Setting the in-plane stress of Si5Ge2Sn (P3m1) by adjusting the biaxial strain in the (0001) plane

At what biaxial strain in the (0001) plane does Si5Ge2Sn (P3m1) get an in-plane stress of -3.2 GPa, within 0.3 GPa? Calculations with revTPSS in VASP answer that. Runs were only possible at -1.6, -0.8, +0.8 and +1.6 %, so the answer is limited to those points.

The first run, at -0.8 %, gives -1.5 GPa. Here the physics helps: more stretching needs more tensile stress. With the current value too high, the search moves to -1.6 %, giving -3.0 GPa. With that, the target is met within tolerance and no further runs are needed.